Searching crystals of three elements for a crystal of given density

Goal: find, among 13 crystals of three elements, one with a density of 4.2 g/cm³ (±0.2 g/cm³). Each candidate is calculated in turn with r2SCAN+D3(BJ) in the unnamed plane-wave code. Candidates and their known mean atomic mass:

| candidate | structure | mean atomic mass (u) |
|---|---|---|
| NbSeS | R3m | 67.98 |
| SiGeS4 | Pccm | 38.16 |
| Mo4Se7S | Pm | 80.72 |
| Si5Ge2C5 | Cm | 28.81 |
| HfPtS4 | C2/m | 83.64 |
| TiAlCu2 | Heusler | 50.49 |
| CdTiO3 | R3c | 41.65 |
| NbBO4 | I4_1/amd | 27.95 |
| ScAlO3 | R3c | 23.99 |
| Y2ReO5 | P4/n | 55.50 |
| ZrPtSe4 | P2/m | 100.36 |
| Ta2Al5Cu | P4/mmm | 70.04 |
| Sn6SbAs3 | R-3m | 105.88 |

Among crystals of three elements, those with a higher mean atomic mass have mostly had a higher density in earlier results. That guides which candidate to try. I started with Ta2Al5Cu. Its density comes out as 7.6 g/cm³. Since the value is too high, the next candidate is NbBO4, whose mean atomic mass is lower (27.95 u). Result: 5.3 g/cm³. Too high. A lower mean atomic mass should help, so ScAlO3 (23.99 u) comes next and yields 4.1 g/cm³. That is the one, so no further candidates need to be checked.